## Finding the biaxial strain in its plane that gives GaInTeSe (single layer) a target mean nearest-neighbour distance

Here I determine, with PBEsol calculations in VASP, the biaxial strain in its plane at which GaInTeSe (single layer) has a mean nearest-neighbour distance of 2.6303 Å within 0.0020 Å. I could only run the calculations at -1.2, 0, +1.2 and +2.4 %.

My first run is at -1.2 % and yields 2.6089 Å. The last result was too low. Since stretching a crystal usually moves its atoms apart, the target lies toward +1.2 %, and that run gave 2.6298 Å. It meets the target of 2.6303 Å within the tolerance, so I made no further runs.